This search looks among 11 crystals of space group P3m1 for one with a bulk modulus of 169.23 GPa, within 5.00 GPa. Candidates are calculated one by one with SevenNet-l3i5 in SevenNet.

We start from known values of the mean nearest-neighbour distance. Earlier calculations give them for all candidates, as listed below.

```
candidate,mean nearest-neighbour distance (Å)
ScZrHf3AlN2,2.450
CdHgTeS,2.645
NbVCN,2.127
Zn2Cd2SeS3,2.451
Cd5HgSe3S3,2.606
AlGa2P3,2.375
Cd6TeS5,2.585
Ti2Co2NiSi4,2.351
TiTa3Al2C2,2.334
Mg4SiSnO8,1.878
Al4SbAs2P,2.475
```

For crystals of space group P3m1, earlier results link the mean nearest-neighbour distance and the bulk modulus. A larger mean nearest-neighbour distance mostly means a lower bulk modulus. The choice of candidates follows this rule. We start with Al4SbAs2P, which gives 62.42 GPa. This is under the target. Next is TiTa3Al2C2, with a smaller mean nearest-neighbour distance of 2.334 Å. The result is 168.37 GPa. This matches the target of 169.23 GPa. The search stops with this crystal.